This search asks which share of Bi replaced by Sc gives Bi2TeSeS (single layer) an effective electron mass of 0.165 mₑ, to within 0.020 mₑ. Each step is an LDA calculation in VASP 6.6.1. Only the settings 0, 25, 50 and 75 % are available for calculation.

At 75 %, the calculation returns 0.443 mₑ. No setting lies past the first one, and that first run gives a value that is too high. The search therefore turns to the remaining side and tries 50 %, which produces 0.384 mₑ. The change moved the result toward the target but not all the way. A run at 25 % gives 0.163 mₑ. The value falls inside the tolerance around the target, which ends the search after three runs. If we interpolate between the runs, the setting for exactly 0.165 mₑ is about 25.2 %.